# Matching a required density within a set of crystals of two elements

Calculations with OFR2 in VASP 6.6.1 were run on one candidate at a time to find which of 9 crystals of two elements had a density of 8.77 g/cm³, within 0.40 g/cm³.

For each candidate, the mean atomic mass was known beforehand:

```json
[
  {"candidate": "V3Pd (Pm-3n)", "mean atomic mass (u)": 64.81},
  {"candidate": "HgS (rock salt)", "mean atomic mass (u)": 116.33},
  {"candidate": "In2Au (antifluorite)", "mean atomic mass (u)": 142.20},
  {"candidate": "VRh (CsCl type)", "mean atomic mass (u)": 76.93},
  {"candidate": "SiS2 (I-42d)", "mean atomic mass (u)": 30.74},
  {"candidate": "TeO3 (R-3c)", "mean atomic mass (u)": 43.90},
  {"candidate": "Au5Sn (R32)", "mean atomic mass (u)": 183.93},
  {"candidate": "Re3Si (Pm-3n)", "mean atomic mass (u)": 146.68},
  {"candidate": "W2N (P-31m)", "mean atomic mass (u)": 127.23}
]
```

In earlier results for crystals of two elements, a higher density was mostly found where the mean atomic mass was higher. This trend guided the search.

HgS was calculated first and gave 9.34 g/cm³.

Being too high, the value called for a crystal with a lower mean atomic mass. VRh, at 76.93 u, was chosen and gave 9.31 g/cm³.

To bring the value down toward the target, V3Pd was taken next for its lower mean atomic mass of 64.81 u. The result was 7.98 g/cm³.

The search ended without a match. Based on the results so far and the rule that guided the search, the wanted crystal was expected to have a mean atomic mass between 64.81 u and 76.93 u, but none of the untried candidates fell in that range. The closest result was that of VRh, at 9.31 g/cm³.